Finding the right strain along [111] under uniaxial stress for a target Sommerfeld coefficient of TiCo3 (Cu3Au type)

The question here: at what strain along [111] under uniaxial stress does the Sommerfeld coefficient of TiCo3 (Cu3Au type) reach 5.733 mJ/(K²·mol of atoms), within 0.030 mJ/(K²·mol of atoms)? We answer it with PBEsol+DMFT calculations in w2dynamics. The geometries come from an earlier relaxation with PBEsol. The calculations assume a paramagnet at 600 K. Only the settings -1.5, -0.75, 0, +0.75 and +1.5 % can actually be computed here.

Starting at +1.5 %, we obtain 5.914 mJ/(K²·mol of atoms).

We started at the edge of the range and landed too high. From here the search can only go one way, so we try +0.75 %. This gives 5.735 mJ/(K²·mol of atoms). This lands close enough to 5.733 mJ/(K²·mol of atoms), and we stop.